For Al2AsP (Pmn2_1), we need the strain along [010] under uniaxial stress at which its mean nearest-neighbour distance comes to 2.390 Å within 0.001 Å. We find it with PBEsol runs in VASP. The available settings are -2.4, -1.2, 0, +1.2 and +2.4 %, and runs are limited to these.

A first run at -2.4 % returns 2.377 Å.

The value so far is too low. Since stretching a crystal usually moves its atoms apart, the next run uses -1.2 %, which gives 2.384 Å.

Next, a linear estimate: about -0.2 %. The nearest available setting is 0 %, and it gives 2.390 Å.

The target of 2.390 Å is thus met within the tolerance after three runs.

All runs, in the sequence in which they were carried out, are collected here.

| strain (%) | mean nearest-neighbour distance (Å) |
|---|---|
| -2.4 | 2.377 |
| -1.2 | 2.384 |
| 0 | 2.390 |